Which of 15 crystals of space group P2/m has a density of 7.5 g/cm³, within 0.1 g/cm³? We calculate the density with r2SCAN+D3(BJ) in VASP, one candidate at a time.

Before any calculation, we have the mean atomic mass of every candidate, as follows.

```
candidate,mean atomic mass (u)
BiSbTe3,142.7
W2SeS3,90.5
ZrPtSe4,100.4
TaReW2S8,82.6
ZrSnSe4,87.6
ZrHfTa2Se8,105.3
NbPtS4,69.4
TiPtTe2S2,93.7
HfPtTe2Se2,131.1
TaReSn2S8,71.8
ZrSnSe2S2,72.0
TaNb2ReS8,67.5
HfPtSe4,114.9
TiPtSe4,93.1
Mo2Se3S,76.8
```

For crystals of space group P2/m, previous results indicate that mean atomic mass and density mostly rise together, so that a higher mean atomic mass points to a higher density. This serves as a guide in the search.

We take HfPtTe2Se2 first and obtain a density of 8.2 g/cm³. We are above the target and move to HfPtSe4, whose mean atomic mass of 114.9 u is lower. This gives 8.2 g/cm³. The value lies above the target. We therefore choose ZrPtSe4, with a lower mean atomic mass of 100.4 u, and obtain 7.1 g/cm³. A linear estimate from the last two results places the target near a mean atomic mass of 105.7 u. We take ZrHfTa2Se8, the closest of those left at 105.3 u, and obtain 7.4 g/cm³. This crystal matches the target 7.5 g/cm³ and ends the search after four runs.